Finding the pressure at which LaZn (CsCl type) reaches a target Fermi velocity

To find the pressure that brings the Fermi velocity of LaZn (CsCl type) to 4.7 ×10⁵ m/s (tolerance 0.1 ×10⁵ m/s), we ran a series of PBEsol calculations in VASP. Within this study, runs can be made at 0, 2, 4 and 6 GPa and at no other setting.

A first calculation at 0 GPa results in 4.3 ×10⁵ m/s.

2 GPa was tried next, because the first run, made at the end of the range of settings, gave a value that was too low and left candidates on one side only. It gave 4.5 ×10⁵ m/s.

From a straight line through the two most recent points, the target lies at roughly 4.0 GPa. At 4 GPa, the closest setting available, we obtain 4.7 ×10⁵ m/s.

The result agrees with the target of 4.7 ×10⁵ m/s within the tolerance, so the search stopped here.